The question here is at which share of Ti replaced by Sr the distance to the site's neighbours of Ti (hcp) reaches 3.0617 Å, within 0.0060 Å. We answer it with HSE06 calculations in the unnamed plane-wave code. The available settings are limited to 0, 2.08, 3.12 and 5.56 %.

At 3.12 %, the first calculation yields 3.0429 Å.

The result falls short of the target, but one point alone gives no direction. A second run at 5.56 % yields 3.0582 Å.

That is within the tolerance, so the search ends here.